# Biaxial strain in the (001) plane required for a given volume per atom of ZnAlGaS4 (I-4)

This memo describes a search for the biaxial strain in the (001) plane at which ZnAlGaS4 (I-4) has a volume per atom of 20.134 Å³, with a tolerance of 0.050 Å³. The calculations use PBEsol in VASP 6.6.1. Calculations are available only at the following settings: -2.4, -1.2, 0, +1.2 and +2.4 %.

An initial run is made at 0 % and gives 20.372 Å³. At this stage the result is too high. It is known that stretching a crystal usually gives it more volume. The search therefore moves to −1.2 %, where the value is 20.112 Å³. This satisfies the tolerance, and the search is concluded.